The aim is to find, by calculation with rev-vdW-DF2 in Quantum ESPRESSO 7.5, the biaxial strain in the (0001) plane for which the minimum direct gap of GeBi3SbS7 (P3m1) equals 0.649 eV within 0.007 eV. Calculations are available at -3, -2, -1 and 0 % and at no other settings.

At 0 %, the starting point, the result is 0.519 eV. The first run was placed at one end of the range of settings, and its result came out too low. Only settings on one side are left to try, so the search moves to -1 %, which gives 0.566 eV. Drawing a straight line through the two latest points, one expects the target at roughly -2.8 %. At -3 %, the nearest setting available, the calculation gives 0.651 eV. That is close enough to the target of 0.649 eV, so no further run is needed.